### Finding the pressure that gives CoRuSi4 (R-3m) a chosen volume per atom

For CoRuSi4 (R-3m), we search for the pressure that brings the volume per atom to 13.65 Å³, allowing a deviation of 0.07 Å³. All runs use PET-OMat-S in UPET 0.3.1. Only the following settings are available for runs: 0, 5, 10 and 20 GPa.

The first run, at 0 GPa, gives 14.05 Å³.

Because pressure lowers the volume per atom, a result that is too high points toward 5 GPa. Running at 5 GPa, we obtain 13.64 Å³.

That is within the tolerance, and the search is complete.